This part records a search among 9 crystals of space group P4/m for an elastic constant C12 of 89 GPa, within 3 GPa. Each candidate was calculated on its own with SevenNet-0 in SevenNet 0.13.0. From earlier calculations I already have the formation energy of every candidate. They are listed here:

| candidate | formation energy (eV/atom) |
|---|---|
| HfSnPb2O6 | −2.0212 |
| Al5Ni4Cu | −0.5869 |
| La4InSi4Sn | −0.7300 |
| Al5Co4Ni | −0.6488 |
| In5Ni4Cu | −0.0889 |
| La4InGe4Sn | −0.8302 |
| MnFeMo4B4 | −0.5118 |
| Sr2HfSnO6 | −2.8457 |
| Sr2HfTiO6 | −3.2860 |

Earlier results show that, among crystals of space group P4/m, a higher formation energy mostly goes with a higher elastic constant C12. This guided which candidate I tried next.

I started with HfSnPb2O6, whose elastic constant C12 came out as 105 GPa. Since the result was too high, the next candidate needed a lower formation energy. I chose Sr2HfSnO6, with −2.8457 eV/atom, and got 89 GPa. Since this result is within the tolerance, I stopped here. This is the crystal the search was for.